**Matching a required formation energy within a set of crystals that contain nitrogen**

Calculations with LDA in Quantum ESPRESSO were run on one candidate at a time to find which of 12 crystals that contain nitrogen had a formation energy of −1.966 eV/atom, within 0.070 eV/atom. Values of mean nearest-neighbour distance for each candidate, taken from earlier calculations, were as follows.

```
candidate,structure,mean nearest-neighbour distance (Å)
YScAl2N4,I-4m2,2.02
B2PN,P-3m1,1.90
Li2SiN2,I4/mmm,1.76
Zr2TaNbN4,P-6m2,2.20
TiRu2MoN2,P4mm,1.99
TaMoN2,P-3m1,2.17
TiTa2CN2,Amm2,2.05
HfSi2N4,Pm,1.77
YSc2AlN4,P2/m,2.19
Sc3AlInN5,R3m,2.18
Ti3NbN4,R-3m,2.10
HfTiWN3,P3m1,2.14
```

The choice was guided by earlier results for crystals that contain nitrogen: in most of them, a larger mean nearest-neighbour distance came with a lower formation energy.

For the first candidate, YScAl2N4, the calculated formation energy was −1.660 eV/atom. Since the last result exceeded the target, TiTa2CN2 was tried next, as its mean nearest-neighbour distance of 2.05 Å was larger. It gave −1.163 eV/atom. With TiTa2CN2, the value went the wrong way despite the rule of thumb, so mean nearest-neighbour distance was not the only factor. The search was continued. To bring the value down toward the target, YSc2AlN4 was taken next for its larger mean nearest-neighbour distance of 2.19 Å. The result was −1.899 eV/atom. The tolerance was met with this crystal, and the search ended.